### Target density for Y2PCl3 (P4/mmm) through adjustment of the biaxial strain in the (100) plane

We want to find the biaxial strain in the (100) plane at which Y2PCl3 (P4/mmm) has a density of 3.65 g/cm³, give or take 0.01 g/cm³. The runs use PBEsol in GPAW. We can run the calculation at -4.5, -3, -1.5 and 0 %, and at no other setting.

Our starting point is −1.5 %, which gives 3.45 g/cm³.

The result so far is too low, and stretching a crystal usually lowers its density. On that basis the search continues with −4.5 %, which returns 3.65 g/cm³. This is within the tolerance, so the search ends here.